Matching a target transverse speed of sound within crystals that contain manganese

One candidate at a time, PBEsol runs in the unnamed code look for a crystal among 11 crystals that contain manganese with a transverse speed of sound of 2.370 km/s, within 0.100 km/s.

The table lists the volume per atom of each candidate, as known from earlier calculations.

| candidate | structure | volume per atom (Å³) |
|---|---|---|
| NaMnP | P4/nmm | 16.090 |
| MgMnC2O6 | R-3 | 9.683 |
| Y2Mn2O7 | Fd-3m | 10.856 |
| Sr2MnAlO5F | Pmmm | 10.850 |
| Mn2FeAs6C6 | P-31m | 19.471 |
| MnPdSb | half-Heusler | 19.122 |
| KMnF3 | cubic perovskite | 14.437 |
| MnPtSb | half-Heusler | 19.313 |
| Lu2Mn2O7 | Fd-3m | 10.561 |
| MnAl2Ir | P4/mmm | 12.868 |
| NbMnGaCo | F-43m | 12.661 |

For crystals that contain manganese, earlier results suggest that the transverse speed of sound is mostly lower where the volume per atom is larger, so the choice follows the volume per atom.

MnPtSb comes first. Its transverse speed of sound is 1.723 km/s. Since the result falls short of the target, the next candidate is chosen with a smaller volume per atom. This is NaMnP, with a volume per atom of 16.090 Å³, and its calculation yields 3.039 km/s. This is too high. The next candidate should have a larger volume per atom. MnPdSb, at 19.122 Å³, gives 1.771 km/s. Search closed without a match. The results so far and the search rule place the wanted crystal at a volume per atom between 16.090 Å³ and 19.122 Å³, but none of the untried candidates falls in that range. The closest result was that of MnPdSb, at 1.771 km/s.